Selection of crystals that contain cadmium by elastic constant C13

Among 11 crystals that contain cadmium, one is sought whose elastic constant C13 equals 39.53 GPa, to within 2.00 GPa. Candidates are calculated one after another with PBEsol, using Quantum ESPRESSO. For each candidate the formation energy is known from prior calculations, as set out below.

| candidate | structure | formation energy (eV/atom) |
|---|---|---|
| MgCd2F6 | P-3m1 | −2.5631 |
| AlCdSbSe | R3m | −0.3727 |
| CdCO3 | R-3c | −1.4146 |
| BeCdSeS | R3m | −0.6830 |
| Cd2TeSe | P3m1 | −0.4424 |
| Cd2SeS | P3m1 | −0.5852 |
| AlCdCuHgSe4 | I-4 | −0.4841 |
| Cd2TeSe | P-4m2 | −0.4479 |
| MgZnCdS3 | P3m1 | −0.9349 |
| BaCdF4 | R-3m | −2.9613 |
| MgZn2CdO4 | P3m1 | −1.6278 |

Among crystals that contain cadmium, previous calculations indicate that a higher formation energy generally accompanies a lower elastic constant C13. The search is directed accordingly.

The first candidate is MgZn2CdO4, and its elastic constant C13 comes out at 100.76 GPa. This result is too high, so a crystal with a higher formation energy is taken next: AlCdSbSe, whose formation energy is −0.3727 eV/atom. It gives 32.38 GPa. A linear estimate from the last two results puts the target near a formation energy of −0.5039 eV/atom. Of the candidates still available, AlCdCuHgSe4, at −0.4841 eV/atom, is closest, and its calculation yields 53.12 GPa. Because this value is above the target, the next calculation concerns Cd2TeSe (P3m1), whose formation energy is higher, at −0.4424 eV/atom. It returns 32.35 GPa. Because this value is below the target, the next calculation concerns Cd2TeSe (P-4m2), whose formation energy is lower, at −0.4479 eV/atom. It returns 40.86 GPa. Accordingly, this is the crystal sought, and no further candidates need to be examined.